Matching a required minimum direct gap within crystals that contain scandium

Goal: pick, from 10 crystals that contain scandium, a crystal with a minimum direct gap of 0.56 eV within 0.09 eV. The minimum direct gap comes from optB88-vdW runs in VASP, one candidate at a time.

The following table gives the volume per atom of the candidates, taken from earlier calculations.

| candidate | structure | volume per atom (Å³) |
|---|---|---|
| ScCuSO | Pmm2 | 14.86 |
| Ca2ScBiO6 | R-3 | 13.46 |
| Sc2TaNbO8 | P2 | 11.80 |
| YScGaN3 | P3m1 | 11.90 |
| YScAlN3 | P3m1 | 11.48 |
| ScGaN2 | R-3m | 10.56 |
| ScZnAsSe | R3m | 26.09 |
| Li2ScRhO4 | P-3m1 | 12.26 |
| ScAgF4 | R-3m | 13.27 |
| ScCuSeO | Pmm2 | 16.21 |

The choice draws on earlier results for crystals that contain scandium: where the volume per atom is larger, the minimum direct gap is mostly smaller.

1. The first candidate is ScGaN2, with a minimum direct gap of 2.71 eV.
2. To bring the value down, we pick a crystal with a larger volume per atom, ScCuSeO at 16.21 Å³. It gives 0.39 eV.
3. From the last two results, a linear estimate gives a volume per atom of about 15.80 Å³. The closest candidate left is ScCuSO (14.86 Å³), which gives 0.52 eV.

The result lies within the tolerance, so this is the crystal we look for, found after three runs.